A target shear modulus among crystals of space group Amm2 that contain carbon

Using UPET 0.3.1 with PET-OMAD-S, the workflow calculates the shear modulus of 11 crystals of space group Amm2 that contain carbon one by one until it finds a value of 127.7 GPa, within 5.0 GPa.

Earlier calculations already provide the formation energy for every candidate, and these values are collected in the following table.

| candidate | formation energy (eV/atom) |
|---|---|
| Ta2NbCN2 | −0.99 |
| ZrHf3CN3 | −1.77 |
| GePb4C3 | 1.31 |
| HfSi3C4 | −0.04 |
| Mo3B2C | −0.14 |
| NbW2CN2 | −0.52 |
| Si15C | 0.08 |
| TiW2CN2 | −0.61 |
| ZrSi3C4 | −0.01 |
| KBC7 | −0.10 |
| TiSi3C4 | −0.12 |

In earlier results for crystals of space group Amm2 that contain carbon, crystals whose formation energy is higher mostly have a shear modulus that is lower, which serves as a guide for the selection.

The first candidate is KBC7, whose shear modulus comes out as 66.0 GPa. Since the result lies below the target, a crystal with a lower formation energy is taken next: Ta2NbCN2, at −0.99 eV/atom, which gives 162.1 GPa. A linear estimate based on the last two results points to a formation energy of about −0.67 eV/atom, so TiW2CN2, whose formation energy of −0.61 eV/atom is nearest among those left, is calculated next. It gives 183.2 GPa. Here the rule of thumb fails: TiW2CN2 moves the result away from the target, showing that the formation energy alone does not determine it. The workflow continues with another candidate. With the last result too high, TiSi3C4 is chosen next for its higher formation energy of −0.12 eV/atom. Its calculation gives 105.6 GPa. From the last two points, a linear estimate suggests a formation energy of roughly −0.26 eV/atom. The candidate nearest to this is Mo3B2C, with −0.14 eV/atom, and its result is 127.1 GPa. The result matches the target of 127.7 GPa within the tolerance, so the search stops with this crystal.